## Finding the biaxial strain in the (001) plane at which Ti3PtSi4 (Pm) reaches the wanted mean nearest-neighbour distance

We want to know at which biaxial strain in the (001) plane the mean nearest-neighbour distance of Ti3PtSi4 (Pm) comes to 2.440 Å, give or take 0.003 Å. The calculations were done with PBEsol in GPAW 26.7.0. I should say that runs are possible at -1.6, -0.8, 0, +0.8 and +1.6 % and at nothing in between.

The first setting tried was 0 %, and it gave 2.466 Å. Up to now the value is too high. It is known that stretching a crystal usually moves its atoms apart. Following that, the search moves on to -0.8 %, where the result is 2.453 Å. The linear estimate from the two latest runs is about -1.60 %. At -1.6 %, the nearest setting available, the result was 2.441 Å. This result is close enough to 2.440 Å, so no further runs are needed. The search took three runs in total.